Calculations with HSE06@PBE (GPAW 26.7.0) were used to establish which biaxial strain in the (0001) plane brings the band gap of Li16Nb2N8O (R-3) to 4.608 eV, with a tolerance of 0.006 eV. Structural relaxation had been carried out separately with PBE, prior to the calculations reported here. Only the settings -1.6, -0.8, 0, +0.8 and +1.6 % were accessible in the calculations.

Starting at 0 %, the calculation yields 4.549 eV. This is below the target, and since a single run does not show which direction to take, a second run follows at -1.6 %, giving 4.608 eV. This lies within the tolerance, so the search ends here.